We seek, among 16 crystals that contain mercury, a crystal with an effective hole mass of 0.21 mₑ to within 0.02 mₑ. Each candidate is calculated in turn with HSE06, using VASP. The table below gives the band gap of every candidate, taken from earlier calculations.

```json
[
  {"candidate": "TiCu2HgS4 (I-42m)", "band gap (eV)": 1.30},
  {"candidate": "CdHgSeS (P3m1)", "band gap (eV)": 0.78},
  {"candidate": "KLiHgTe2 (I-4m2)", "band gap (eV)": 1.34},
  {"candidate": "CdHg2Se3 (Cmc2_1)", "band gap (eV)": 0.46},
  {"candidate": "GaAgHg2SeS3 (Cm)", "band gap (eV)": 1.05},
  {"candidate": "Ag2HgSiTe3O (Cm)", "band gap (eV)": 1.07},
  {"candidate": "ZnHgSeS (P3m1)", "band gap (eV)": 1.23},
  {"candidate": "GaAgHg2S4 (I-42m)", "band gap (eV)": 1.22},
  {"candidate": "Cu2HgSiSe4 (I-42m)", "band gap (eV)": 1.03},
  {"candidate": "Cu2HgSiTe3S (Cm)", "band gap (eV)": 0.92},
  {"candidate": "Ag2HgSiTe3Se (Cm)", "band gap (eV)": 0.87},
  {"candidate": "Cu2HgSnSe2S2 (Fmm2)", "band gap (eV)": 0.65},
  {"candidate": "MgHgTe2 (I-42d)", "band gap (eV)": 1.57},
  {"candidate": "GaAgHg2Se4 (I-42m)", "band gap (eV)": 0.58},
  {"candidate": "Ag2HgSiTe3S (Cm)", "band gap (eV)": 1.12},
  {"candidate": "Au2HgSiTe3S (Cm)", "band gap (eV)": 0.84}
]
```

In earlier results for crystals that contain mercury, the band gap and the effective hole mass have mostly risen together, so that a larger band gap points to a larger effective hole mass. This serves as a guide for the search. A first calculation, for Ag2HgSiTe3S, gives 0.26 mₑ. The value is above the target, and the next candidate is therefore GaAgHg2SeS3, whose band gap of 1.05 eV is smaller. Its result is 0.33 mₑ. Contrary to the rule of thumb, GaAgHg2SeS3 takes the result further from the target, which shows that the band gap is not the only factor at work. We continue the search all the same. Being too high, this points towards a smaller band gap. The candidate Ag2HgSiTe3Se, with a band gap of 0.87 eV, gives 0.24 mₑ. Taking the last two results as lying on a straight line, one expects the target near a band gap of 0.81 eV. We therefore calculate Au2HgSiTe3S, whose band gap of 0.84 eV is the closest left, and obtain 0.21 mₑ. This meets the target 0.21 mₑ within the tolerance, and the search among the crystals concludes after four runs.